We seek the biaxial strain in the (0001) plane at which VS2 (CdI2 type) has a density of states at the Fermi level of 0.87 states/eV per atom, to within 0.02 states/eV per atom, and determine it with PBE+D3(BJ) calculations in VASP. We are restricted to the settings 0, +1.2, +2.4 and +3.6 %, since these are the only ones for which calculations can be run.

Starting at +1.2 %, we find 0.76 states/eV per atom. The result falls short of the target. One run cannot show the direction, so we try 0 % as well and obtain 0.69 states/eV per atom.

A straight line through the last two points meets the target at about +3.1 %. The nearest available setting, +3.6 %, yields 1.01 states/eV per atom. A linear estimate from the last two runs places the target near +2.0 %. We take the nearest available setting, +2.4 %, and obtain 0.87 states/eV per atom. This is close enough to the target, and no further run is needed.